# Identifying a crystal with a prescribed minimum direct gap among crystals that contain silicon

To find a crystal among 13 crystals that contain silicon whose minimum direct gap equals 1.849 eV within 0.200 eV, we calculated the minimum direct gap candidate by candidate using WC in SIESTA 5.4.2. The geometries underlying these results were relaxed with r2SCAN in a preceding step.

As a guide to the search, the table below lists the mean atomic mass of each candidate, which is already known.

```
candidate      structure  mean atomic mass (u)
SiGe                  Cm                 50.36
KAlSiO4             P6_3                 22.59
Sr2Si               Pnma                 67.78
SiGeSn2O8             P2                 38.84
Si7Ge                 Pm                 33.65
SiSn2PbO8             P2                 50.06
SiGeSn2O8           Cmmm                 38.84
HfGa4Si2GeO14         Cm                 36.83
Si4GePbN8             Pm                 36.02
SiO2                C2/c                 20.03
SiGeSnO6              P1                 35.05
Sc4HfSi2GeO14         Cm                 32.32
Si4GeSnN8             Pm                 29.70
```

For crystals that contain silicon, a higher mean atomic mass has mostly been found alongside a smaller minimum direct gap in earlier results, which informed the order in which candidates were examined. The search started with SiSn2PbO8, whose minimum direct gap comes out as 0.720 eV. As the value lies below the target, the search continued with SiGeSn2O8 (P2), which has a lower mean atomic mass of 38.84 u and gives 1.935 eV. This candidate is accordingly the crystal in question, which brought the search to an end.